### Biaxial strain in the plane normal to [001] as a control parameter for the pressure of SiO2 (P3_221)

For SiO2 (P3_221), the biaxial strain in the plane normal to [001] required to bring the pressure to −0.8 GPa, within 0.1 GPa, was established by a series of PBE calculations with the unnamed code. Runs can be performed only at the settings +0.75, +1.5, +2.25 and +3 %, and no intermediate values are accessible.

A first run at +2.25 % gave −1.1 GPa. The value obtained so far was too low. Since stretching a crystal lowers the pressure in it, the search moved to +1.5 %, which gave −0.7 GPa.

This is within the tolerance, and the search was therefore ended. Exactly −0.8 GPa would be reached at approximately +1.688 %, as estimated by interpolation between the runs.